At which share of As replaced by Si does the lattice parameter b of GaAlAs2 (Cm) reach 4.0411 Å, within 0.0020 Å? Calculations with PBE in GPAW answer this. Results can be obtained at 0, 5.56, 8.33 and 16.67 % only.

The first run is at 16.67 % and gives 4.0378 Å.

The first run used a setting at one end of the range. Its value was too low. Only settings on one side remain. The next run uses 5.56 %. It gives 4.0684 Å.

The target is bracketed by the runs at 5.56 % and 16.67 %. A run in between, at 8.33 %, gives 4.0422 Å.

This is within the tolerance. The search ends.

For exactly 4.0411 Å, interpolation between the runs gives about 10.42 %.